### Finding the biaxial strain in the (0001) plane that gives MgZn4O5 (R3m) a target volume per atom

At which biaxial strain in the (0001) plane does the volume per atom of MgZn4O5 (R3m) reach 11.670 Å³, within 0.010 Å³? We answer this with rigid-ion Morse calculations in LAMMPS 22 Jul 2025. We can only run the calculation at the following settings: -0.5, 0, +0.5 and +1 %.

We begin with 0 %, which gives 11.743 Å³.

So far the result is too high. We know that stretching a crystal usually gives it more volume, and this tells us which side to move to. The next setting is −0.5 %, and it gives 11.676 Å³.

This is close enough to 11.670 Å³, so the search is complete after two runs.